## Determination of the strain along [001] under uniaxial stress yielding a specified band gap for Cs2AgAuCl6 (I4/mmm)

Calculations with rSCAN in Quantum ESPRESSO were used to find the strain along [001] under uniaxial stress at which Cs2AgAuCl6 (I4/mmm) attains a band gap of 0.688 eV, within 0.006 eV. The crystal structures had previously been relaxed with PBEsol. Only the values 0, +0.8, +1.6 and +2.4 % can be sampled in the calculations.

The first run, at 0 %, gave 0.600 eV.

Since the first run, at the outermost setting, gave too low a value, only one direction was left open. Accordingly, +0.8 % was examined next, and 0.636 eV was obtained.

A straight line through the last two runs reaches the target at about +1.96 %. The nearest available setting, +1.6 %, gave 0.670 eV.

The last step went in the right direction but not far enough, so the next run was made further on, at +2.4 %. It gave 0.699 eV.

No setting was found to meet the target. Results for +1.6 % and +2.4 %, which are adjacent among the available settings, enclose 0.688 eV, yet both lie outside the tolerance. Linear interpolation places the target near +2.10 %. The closest result, 0.699 eV, was obtained for +2.4 %.